For Ge2SiN4 (Imma), which shear strain between [001] and [100] gives a band gap of 2.149 eV within 0.050 eV? Calculations with PBEsol in VASP 6.6.1 decide. The admissible settings are 0, +1.8, +3.6 and +5.4 %, and no others.

Starting at 0 %: 2.293 eV. Since the first run already sat at an end of the range and came out too high, every remaining candidate lies on one side of it. Next: +3.6 %. Result: 2.230 eV. Not yet at the target, though moving toward it. Run at +5.4 %: 2.004 eV. No setting meets the target. The neighbouring settings +3.6 % and +5.4 % give results on either side of 2.149 eV, but neither lies within the tolerance. The closer is +3.6 %, with 2.230 eV. Linear interpolation between the two results reaches the target at about +4.2 %.